**Finding the thickness of a film with (110) faces that gives TlBr (rock salt) a prescribed mean nearest-neighbour distance**

The question to be answered is at which thickness of a film with (110) faces the mean nearest-neighbour distance of TlBr (rock salt) reaches 3.0459 Å, within 0.0060 Å. It is answered by calculations with PBEsol in VASP. The settings at which a calculation may be performed are restricted to 4.6, 9.3, 13.9 and 18.6 Å.

The first run, at 13.9 Å, gives 3.1323 Å.

As the result lies too high and one run gives no direction, a second calculation is carried out at 4.6 Å. It yields 3.0439 Å.

Since this lies within the tolerance, no further run is needed.